I search 15 crystals with the zinc-blende structure for an elastic constant C12 of 160.1 GPa, within 5.0 GPa. Each candidate gets its own PET-OMAD-S+D3(BJ) calculation in UPET.

Earlier calculations give the mean nearest-neighbour distance for each candidate, listed below.

| candidate | mean nearest-neighbour distance (Å) |
|---|---|
| CuBr | 2.390 |
| BP | 1.942 |
| GaAs | 2.427 |
| InP | 2.522 |
| AlN | 1.885 |
| BN | 1.555 |
| GaSb | 2.614 |
| InSb | 2.787 |
| CdSe | 2.606 |
| CdS | 2.499 |
| CuCl | 2.264 |
| AlSb | 2.636 |
| AlP | 2.349 |
| BAs | 2.052 |
| GaP | 2.333 |

The choice follows a trend from earlier results for crystals with the zinc-blende structure: a larger mean nearest-neighbour distance mostly comes with a lower elastic constant C12. First comes BN. Its elastic constant C12 is 199.0 GPa. That is too high, so I take a crystal with a larger mean nearest-neighbour distance next: BP, whose mean nearest-neighbour distance is 1.942 Å. It gives 94.6 GPa. The value is too low. Next is AlN, with a smaller mean nearest-neighbour distance of 1.885 Å, and it gives 157.4 GPa. It falls within the tolerance, so this crystal is the one, found after three runs.